Search among 11 sheets that contain platinum for an interlayer binding energy of 0.422 J/m², tolerance 0.020 J/m². Method: PBE+D3(BJ) in VASP, one candidate per run. The candidates and their layer spacing, as found in earlier calculations, are as follows.

```
candidate                              form  layer spacing (Å)
PtTeSe                 parallel, Te over Se             6.3283
PtO2         turned 180°, O over a deeper O             4.2889
Pt3Te2Se4              parallel, Se over Te            14.6784
PtBrCl              turned 180°, Br over Br             5.2899
Pt2TeSe             turned 180°, Se over Te             6.7306
PtS2                     parallel, S over S             5.9732
NiPtSe2             turned 180°, Se over Ni             6.3880
PtTe2               turned 180°, Te over Pt             5.4650
Pt2TeS                  parallel, S over Pt             6.8452
PtSeS                  parallel, Se over Se             4.8679
PtSe2      turned 180°, Se over a deeper Se             5.3027
```

Earlier results on sheets that contain platinum are used here. In that group, the interlayer binding energy is mostly higher where the layer spacing is larger.

The first run is on Pt2TeSe. It gives 0.686 J/m². Above target. Next candidate: PtO2, whose layer spacing is smaller at 4.2889 Å. Result: 0.414 J/m². The target was 0.422 J/m². This crystal meets it, so the search stops.